**The volume per atom of MgPb2TeO6 (Fm-3m) as a function of biaxial strain in the (001) plane**

This section locates, by r2SCAN calculations in VASP 6.6.1, the biaxial strain in the (001) plane for which the volume per atom of MgPb2TeO6 (Fm-3m) equals 12.799 Å³ within 0.020 Å³. Calculations are available only at -0.75, 0, +0.75 and +1.5 %.

The first run, at 0 %, gives 12.687 Å³.

It is known that stretching a crystal usually gives it more volume. As the result was too low, the search moved to +0.75 % and obtained 12.798 Å³.

The target of 12.799 Å³ is thus met within the tolerance, and the search stops here.